Among 10 crystals of space group F-43m, we look for one with a density of 6.06 g/cm³, within 0.10 g/cm³. Each candidate is calculated in turn, using PBE in the unnamed plane-wave code. For each candidate the mean atomic mass is known in advance, as shown in the following table.

<table>
<tr><th>candidate</th><th>mean atomic mass (u)</th></tr>
<tr><td>Be4Se3</td><td>38.99</td></tr>
<tr><td>Ca4AlO</td><td>33.88</td></tr>
<tr><td>TlSnH3</td><td>65.22</td></tr>
<tr><td>MgTe5</td><td>110.38</td></tr>
<tr><td>La5N</td><td>118.09</td></tr>
<tr><td>SiGe5</td><td>65.21</td></tr>
<tr><td>Sc4AlAs</td><td>46.95</td></tr>
<tr><td>Zn5BiO</td><td>78.84</td></tr>
<tr><td>BaCaBr4</td><td>82.84</td></tr>
<tr><td>Cs2Au</td><td>154.26</td></tr>
</table>

In earlier results for crystals of space group F-43m, candidates with a higher mean atomic mass have mostly had a higher density, which points the search in a useful direction. We calculate Sc4AlAs first and obtain 3.52 g/cm³. To bring the value up, we pick MgTe5, whose mean atomic mass of 110.38 u is higher. This yields 6.02 g/cm³. This result is within the tolerance of the target value, so the search stops, having needed two runs.